### Finding the share of N replaced by C that gives TaMoN2 (Pmm2) a target volume per atom

This page tracks a search for the share of N replaced by C that brings the volume per atom of TaMoN2 (Pmm2) to 10.271 Å³ within 0.020 Å³, with each run done in the unnamed plane-wave code at the PBEsol level. Runs are only possible at the following settings: 0, 16.7, 66.7, 83.3 and 100 %.

A first run at 66.7 % comes out at 10.518 Å³. That is above the target. To see which way the value moves, we also ran at 100 % and obtained 10.719 Å³. From a straight line through the previous two points, the target should lie at roughly 26 %. Running at the nearest setting, 16.7 %, gives 10.322 Å³. Drawing a straight line through the last two results puts the target near 6 %, so we run at 0 %, the closest setting available, and get 10.271 Å³. That is close enough to the target of 10.271 Å³, and no further runs are needed.